Among 13 crystals that contain nickel, a crystal is sought whose transverse speed of sound is 3.358 km/s, to within 0.040 km/s. For this purpose the transverse speed of sound is calculated candidate by candidate with MACE-MPA-0 using MACE.

For all candidates the mean atomic mass is known in advance. The values are given in the following table.

| candidate | structure | mean atomic mass (u) |
|---|---|---|
| MnFeCoNi5 | Pmm2 | 58 |
| FeCo2Ni | P4/mmm | 58 |
| MnFe2Ni | P4/mmm | 56 |
| Al4Ni3 | Cm | 41 |
| NiPt2RuSi4 | Pm | 83 |
| Ca2MgNi3H9 | P-3m1 | 19 |
| CoNi2Cu3Sn2 | Pm | 76 |
| TiAlNi2 | Heusler | 48 |
| CoNi2Mo2 | I4mm | 74 |
| Mn2NiSnO6 | R3 | 38 |
| AlFeNiRu | F-43m | 61 |
| Co3NiSi2 | Pm | 49 |
| FeCo2Ni4Cu | Pmm2 | 59 |

The choice is guided by a trend seen in earlier results for crystals that contain nickel: among them, a higher mean atomic mass mostly goes with a lower transverse speed of sound.

The first candidate is Ca2MgNi3H9, for which a transverse speed of sound of 3.657 km/s is obtained. A crystal with a higher mean atomic mass is needed because the last value is too high. The choice falls on Mn2NiSnO6 (mean atomic mass 38 u), which gives 3.489 km/s. If the last two results are joined by a straight line, the target corresponds to a mean atomic mass of about 53 u. Among the remaining crystals, MnFe2Ni, at 56 u, lies nearest. It yields 3.340 km/s. This crystal is therefore the one that was sought, and the search ends.